Screening sheets that contain indium by band gap

Using r2SCAN in the unnamed code, we work through 11 sheets that contain indium, one at a time, in search of a band gap of 3.4 eV within 0.1 eV. For each candidate, the mean nearest-neighbour distance is already known from earlier calculations:

| candidate | mean nearest-neighbour distance (Å) |
|---|---|
| InBiTe3 | 2.99 |
| Ga3InTe4 | 2.60 |
| Ga3InTe2SeS | 2.50 |
| GaIn3S4 | 2.45 |
| In2SnTe4 | 2.98 |
| Nb2InBiSe4S4 | 2.49 |
| In6TeSe3S2 | 2.62 |
| InClO | 2.27 |
| In2TeSeS | 2.72 |
| InTe | 2.82 |
| InGeSbTe4 | 2.93 |

Among sheets that contain indium, a larger mean nearest-neighbour distance mostly goes with a smaller band gap, according to earlier results. The search uses this to pick the next candidate.

The search starts at GaIn3S4, whose band gap is 2.2 eV. The value falls short of the target, so we move to InClO, whose mean nearest-neighbour distance of 2.27 Å is smaller. It gives 3.4 eV. The value lies within the tolerance, so this is the crystal in question and no further candidates need checking.